### Volume per atom of WMo3S8 (Imm2) as a function of biaxial strain in the (010) plane

The aim here is to find the biaxial strain in the (010) plane at which WMo3S8 (Imm2) has a volume per atom of 17.091 Å³, within 0.030 Å³. The volume per atom was calculated with PBE+D3(BJ) in VASP 6.6.1. Only the settings -0.8, 0, +0.8 and +1.6 % are accessible in these calculations.

At 0 %, the first calculation yields 17.303 Å³.

At this point the value is too high. It is known that stretching a crystal usually gives it more volume. Following this, we chose -0.8 %, which gives 17.074 Å³.

This is within the tolerance of the target, and the search ends here.

Between the runs, an interpolated estimate for exactly 17.091 Å³ is about -0.741 %.